### Crystals of space group Cm with a desired minimum direct gap

Among 10 crystals of space group Cm, we seek one with a minimum direct gap of 3.516 eV ± 0.050 eV, computing candidates in turn with r2SCAN+D3(BJ) using VASP. Previously calculated volumes per atom of the candidates are given below.

| candidate | volume per atom (Å³) |
|---|---|
| WMo2Se3S3 | 19.29 |
| Sn3Se2S4 | 24.05 |
| In4TeSeS2 | 29.89 |
| In6Te2Se3S | 31.62 |
| NaHf2HO5 | 12.38 |
| Sb4Te2Se3S | 28.33 |
| WMoSe4 | 20.51 |
| GeSnBi4Te8 | 33.46 |
| Bi2Te2Se | 32.67 |
| Sb4TeSe5 | 28.05 |

Earlier results for crystals of space group Cm show that a larger volume per atom mostly goes with a smaller minimum direct gap, which guides the choice.

For WMoSe4, the first candidate, the minimum direct gap is 1.467 eV. This is too low, so a crystal with a smaller volume per atom follows: NaHf2HO5 (12.38 Å³), giving 3.507 eV. The search stops here: this is the crystal sought.